Among 10 crystals that contain lanthanum, one with a band gap of 1.385 eV within 0.100 eV is sought. The calculations use revPBE in FLEUR MaX-R8.1, one candidate at a time. Relaxation of the structures had been done with PBE before this step. The mean atomic mass is already known for each candidate and is listed below.

| candidate | mean atomic mass (u) |
|---|---|
| KLaSn2O6 (P4/mmm) | 51.1 |
| LaPtBi (half-Heusler) | 181.0 |
| LaNbO4 (P-4m2) | 49.3 |
| KLaHf2O6 (Fm-3m) | 63.1 |
| LaBi (rock salt) | 173.9 |
| LaI3 (P6_3/m) | 129.9 |
| LaFeS3 (cubic perovskite) | 58.2 |
| LaYAl2O6 (R32) | 37.8 |
| KLaHf2O6 (P4/mmm) | 63.1 |
| La2FeBiO6 (R-3) | 63.9 |

Guiding the choice is a rule from earlier results for crystals that contain lanthanum: as mean atomic mass rises, band gap mostly falls.

For the first candidate, LaFeS3, the band gap comes out at 0.000 eV. The value lies below the target. A candidate with a lower mean atomic mass is needed. LaYAl2O6, at 37.8 u, gives 4.569 eV. From the last two results, a straight line points to a mean atomic mass of about 52.0 u. Closest to that is KLaSn2O6, with 51.1 u, which gives 1.287 eV. With this result the crystal that was looked for has been found.